At what uniaxial strain along y does PtSe2 (2H-MoS2 type) have a volume per atom of 20.93 Å³, within 0.07 Å³? r2SCAN+rVV10 runs in the unnamed code are used to find out. At -5.17, -4.08, 0 and +1.42 % a run is possible, and at no other setting.

The first run, at -5.17 %, gives 19.86 Å³.

The value so far is too low. Since stretching a crystal usually gives it more volume, the next setting is 0 %. It gives 20.94 Å³.

That meets the target: 0 %, with 20.94 Å³, after two runs.